The question is which of 8 films with (11-20) faces reaches an ionisation energy of 4.72 eV, within 0.06 eV. We answer it by calculating one candidate after the other with WC in SIESTA. The crystal structures used here had been relaxed beforehand with PBEsol.

Earlier calculations give the following values of band gap for the candidates.

| candidate | crystal structure | film | band gap (eV) |
|---|---|---|---|
| MgCd4Te2Se3(11-20) | R3m | 8.8 Å | 1.684 |
| MgCdSeS(11-20) | R3m | 4.2 Å | 2.873 |
| AlInO3(11-20) | R3m | 4.9 Å | 1.177 |
| Ga3InC3(11-20) | P-6m2 | 3.4 Å | 0.519 |
| VGaC2(11-20) | P6_3mc | 8.2 Å | 0.381 |
| AlGa4AsP4(11-20) | R3m | 7.8 Å | 1.127 |
| GaAs(11-20) | wurtzite | 4.0 Å | 1.811 |
| ZnCd2Te2Se(11-20) | P3m1 | 8.8 Å | 1.601 |

A useful guide comes from earlier results for films with (11-20) faces. Those with a larger band gap mostly have a higher ionisation energy, so we pick candidates with this in mind.

1. The search opens with Ga3InC3(11-20). Its ionisation energy is 4.52 eV.
2. Too low, then, and so the next candidate should have a larger band gap. We take AlInO3(11-20) (1.177 eV) and find 6.13 eV.
3. Since we are above the target, we choose a crystal with a smaller band gap. AlGa4AsP4(11-20), at 1.127 eV, gives 5.28 eV.

The search stops here without finding the crystal. The rule we followed, together with what we have computed, points to a band gap between 0.519 eV and 1.127 eV, but no candidate left to try has a value there. Of the crystals examined, Ga3InC3(11-20) came nearest, with 4.52 eV.